In this example we ask which of 14 crystals that contain iron has a Debye temperature of 291 K, within 20 K. The Debye temperature is calculated for one candidate at a time, using MACE-MPA-0 in MACE 0.3.16. Before we begin, it is helpful to see the volume per atom of each candidate. The values in the table come from earlier calculations.

| candidate | structure | volume per atom (Å³) |
|---|---|---|
| FePd3 | Cu3Au type | 14.80 |
| FeCo7 | Pmm2 | 11.04 |
| Hf2FeCuO6 | R3 | 11.95 |
| MnFe2CoB2 | Fmm2 | 8.79 |
| TaNbAl2Fe4 | R-3m | 12.98 |
| TiFeNi3Pt3 | P-4m2 | 13.45 |
| Fe2Ni4Ir3 | Imm2 | 12.53 |
| Fe2BSb | P2_1 | 13.90 |
| ZnFe5 | Cmmm | 12.14 |
| FeCoB | Pbcm | 8.77 |
| BaY2FeO6 | R-3 | 15.72 |
| MnFeCoNi2 | Pc | 11.39 |
| Ba3FeN3 | P6_3/m | 23.15 |
| Fe3Ge | Cu3Au type | 12.20 |

It helps to know a trend seen in earlier results for crystals that contain iron: a larger volume per atom usually comes with a lower Debye temperature. We rely on this trend when picking candidates. For the first run we choose Fe3Ge, and obtain 402 K. The result exceeds the target. Following the rule of thumb, we move to a larger volume per atom and calculate FePd3, whose volume per atom is 14.80 Å³. The result is 374 K. A linear estimate from the last two results suggests a volume per atom of roughly 22.51 Å³. Among those left, Ba3FeN3 is the nearest, at 23.15 Å³. Its result is 245 K. Because this is too low, the next run is for BaY2FeO6, a crystal with a smaller volume per atom (15.72 Å³). It yields 298 K. The value of 298 K for BaY2FeO6 lies within the tolerance, so no further candidates need to be calculated. The search took four runs.